### Finding the biaxial strain in the (010) plane that gives WMoSe3S (Pmn2_1) the wanted effective electron mass

At which biaxial strain in the (010) plane does the effective electron mass of WMoSe3S (Pmn2_1) come to 0.800 mₑ, within 0.005 mₑ? Calculations with GFN1-xTB in tblite answer this. The calculations were performed on crystal structures previously relaxed with PBE+D3(BJ). Runs are possible at -1, -0.5, 0, +0.5 and +1 % and at no other setting.

At 0 %, the first calculation gives 0.823 mₑ. Since the result is too high and the direction is not known from a single run, we try +0.5 %. This gives 0.803 mₑ. With this result inside the tolerance, the search for 0.800 mₑ is complete after two runs.